At which share of Si replaced by Sn does the longitudinal speed of sound of Mg2Si (antifluorite) come to 5.01 km/s, within 0.10 km/s? This is determined with PBE in GPAW. The accessible settings are limited to 0, 25, 50 and 75 %.

The calculation at 0 % comes first and gives 7.64 km/s. The first run, at the limit of the available settings, gave too high a value. Only the settings on one side are left, and 25 % is tried next: 6.45 km/s. A linear estimate from the last two runs puts the target at about 55 %. The nearest setting available is 50 %, which gives 5.64 km/s. A straight line through the last two runs reaches the target at about 69 %. The nearest available setting, 75 %, gives 5.03 km/s. The target of 5.01 km/s is thus met within tolerance, after four runs.